Task: find the shear strain between [010] and [001] at which Ge3TeSeS (Cm) has a band gap of 0.48 eV, give or take 0.02 eV. Each run uses PBE in VASP. Bear in mind that the runs are limited to 0, +2.25, +4.5 and +6.75 %.

A first calculation at 0 % gives 0.56 eV.

Starting at an extreme setting gave a value that was too high. Only one direction is now open. The next run uses +2.25 % and returns 0.48 eV. This is within the tolerance, so the search ends.